## Share of Cu replaced by Ag required for a given density of GaCu6Sn (P-6m2)

At what share of Cu replaced by Ag does GaCu6Sn (P-6m2) have a density of 9.547 g/cm³, within 0.030 g/cm³? Calculations with r2SCAN in the unnamed code answer this. Of all possible settings, only 0, 33.3, 66.7, 83.3 and 100 % are covered by calculations.

The search begins at 0 %, with a result of 9.012 g/cm³. Too low a value at the very first setting, which lies at one end of the range, leaves settings on one side only. Of these, 33.3 % is tried next and gives 9.245 g/cm³. On a straight line through the previous two results the target falls at about 76 %. Running at 83.3 %, the nearest setting, gives 9.563 g/cm³. The search is complete after three runs, since the result lies within the tolerance.